Sought: the share of Pb replaced by Hf that brings the formation energy of Si3Pb3N8 (P-6) to 0.19 eV/atom, within 0.07 eV/atom. Each run uses PBE in Quantum ESPRESSO. The choice is limited to 0, 33.3, 66.7 and 100 %, since calculations are possible at these settings and at no others.

The first run, at 66.7 %, gives −0.70 eV/atom.

Since the result is too low and a single run says nothing about direction, 0 % is tried next. The result is 0.17 eV/atom. This is within the tolerance. The search is complete after two runs.